This search varies the strain along [010] under uniaxial stress for VPt (Pmma) until its maximum zone-centre phonon frequency without LO shift comes within 1 cm⁻¹ of 246 cm⁻¹. Each run uses HSE06 in the unnamed code. Runs are possible only at -1.6, -0.8, 0, +0.8 and +1.6 %.

The first try uses 0 % and yields 253 cm⁻¹. The value lies above the target, and a single point gives no direction. We therefore try +1.6 % and get 236 cm⁻¹. A linear estimate places the target at about +0.66 %. Since +0.8 % is the nearest available setting, the next run uses it and gives 246 cm⁻¹. This lies within the tolerance, so the search ends after three runs.